Which of 10 crystals that contain hydrogen reaches a band gap of 3.2 eV, within 0.1 eV? To answer this, I computed the band gap of one candidate at a time with LDA in VASP. The crystal structures were relaxed beforehand with r2SCAN. The table below gives the known mean atomic mass of every candidate.

```
candidate	structure	mean atomic mass (u)
MgH2	Pbcn	8.77
MgH2	rutile	8.77
Ba2Fe2H2Se2O	I4/mmm	62.48
Rb3SiH7	P4/mbm	26.50
K2Na2H4SeS3	Cm	25.28
MgH2	Pa-3	8.77
ScGe3H3O6	R3m	27.84
NiH	rock salt	29.85
CaH2	Pnma	14.03
FeHO2	Pmn2_1	22.21
```

Within crystals that contain hydrogen, earlier calculations show that the band gap mostly moves against the mean atomic mass, such that a higher mean atomic mass means a smaller band gap. The search followed this trend.

1. The first candidate was Rb3SiH7, for which I obtained a band gap of 2.5 eV.
2. Since the result is below the target, the next candidate was FeHO2, with a lower mean atomic mass of 22.21 u. This gave 0.0 eV.
3. The result for FeHO2 moved away from the target, contrary to the rule of thumb, so the mean atomic mass is evidently not all that matters. I continued the search nonetheless. With the result too low, I selected MgH2 (Pbcn), which has a lower mean atomic mass of 8.77 u. It yielded 3.3 eV.

The crystal thus meets the criterion, and the search was complete after three runs.